There are 10 crystals that contain tantalum to choose from, and the aim is a density of states near the Fermi level of 0.36 states/eV per atom, within 0.03 states/eV per atom. Each candidate's density of states near the Fermi level is computed separately at the WC level in SIESTA.

For each candidate the mean nearest-neighbour distance has been computed before, and the results are set out here.

| candidate | mean nearest-neighbour distance (Å) |
|---|---|
| TaAs (zinc blende) | 2.484 |
| TiTa3C4 (Pmmm) | 2.197 |
| Ta2Cu2P3Cl3 (Amm2) | 2.395 |
| HfTa2 (cubic Laves) | 2.901 |
| TiTaSiGe (Pmmm) | 2.586 |
| Ta2S5 (I4/mmm) | 2.313 |
| BaTaO3 (cubic perovskite) | 2.207 |
| Ta4GeC3 (P-43m) | 2.147 |
| TiTaC2 (R-3m) | 2.186 |
| Sr2TaFeO6 (P4/mmm) | 2.095 |

Which candidate to try is decided with reference to crystals that contain tantalum, for which earlier work shows that a larger mean nearest-neighbour distance is mostly accompanied by a higher density of states near the Fermi level.

For Sr2TaFeO6, the first crystal calculated, the density of states near the Fermi level is 0.26 states/eV per atom. To raise the result, a candidate with a larger mean nearest-neighbour distance is needed, and Ta4GeC3 (2.147 Å) is calculated next, giving 0.36 states/eV per atom. This is the crystal that was looked for, and no further candidates need be examined.